**Strain along [010] under uniaxial stress and the minimum direct gap of Ga3InN4 (Pm)**

Problem: determine the strain along [010] under uniaxial stress that gives Ga3InN4 (Pm) a minimum direct gap of 0.77 eV ± 0.01 eV. Method: LDA, as run in CP2K. Before these calculations, the structures had been relaxed with a different method, PBE. The admissible settings are -2, -1, 0, +1 and +2 %, and no values between them are computed.

Starting at 0 %, the calculation gives 0.80 eV.

The result exceeds the target, but from one run alone the direction of change is unknown. A second run at −2 % gives 0.74 eV.

A linear estimate gives about −1.0 %. The next run uses the nearest available setting, −1 %, and yields 0.77 eV.

The target is reached within the tolerance after three runs, and the search ends here.